Locating a desired band gap among crystals of three elements

Which of 11 crystals of three elements comes to a band gap of 1.758 eV, within 0.090 eV? Calculations with PBEsol in ABINIT 10.8.3, made one candidate at a time, answer this. The crystal structures were relaxed beforehand with a different method, PBE.

Below, each candidate is listed with its mean atomic mass, which is already known.

\begin{tabular}{lrr}
\hline
candidate & structure & mean atomic mass (u) \\
\hline
ScNbO4 & P-4m2 & 34 \\
GaInSb2 & P3m1 & 107 \\
Si3SnO8 & P2/m & 28 \\
CdHg2Te3 & P3m1 & 149 \\
Mg3Te2Se & P3m1 & 68 \\
CsTlCl3 & Fm-3m & 89 \\
BaTiO3 & cubic perovskite & 47 \\
AgNbO3 & R3c & 50 \\
HfTiO4 & P-4m2 & 48 \\
RbAuSe & Cmcm & 120 \\
ZrHfH2 & Pmm2 & 68 \\
\hline
\end{tabular}

For crystals of three elements, earlier results indicate that the band gap is mostly smaller where the mean atomic mass is higher. I chose the candidates accordingly. A first calculation for HfTiO4 gave 2.347 eV. As the result was above the target, the next candidate needed a higher mean atomic mass. Mg3Te2Se, with 68 u, gave 1.724 eV. This crystal is the one that was sought, and the search ended after two runs.